This search concerns WMoN2 (P6_3/mmc) and its maximum zone-centre phonon frequency without LO shift. The target is 544.45 cm⁻¹, with a tolerance of 2.00 cm⁻¹. The setting to vary is the biaxial strain in the (0001) plane, and the runs use PBE in VASP. The only settings that can be computed are -1.5, -0.75, 0, +0.75 and +1.5 %.

At −1.5 %, the first run gives 574.79 cm⁻¹. With the starting setting at the edge of what is available and its result above the target, the search can only proceed in one direction. It moves to −0.75 %, where the calculation returns 561.66 cm⁻¹. The last two runs define a straight line. That line meets the target at about +0.23 %. The next run is at the nearest available setting, 0 %, and gives 557.15 cm⁻¹. Drawing a straight line through the last two results gives about +2.11 % for the target. The nearest setting available is +1.5 %. It yields 543.97 cm⁻¹. That meets the target of 544.45 cm⁻¹. No further runs are needed.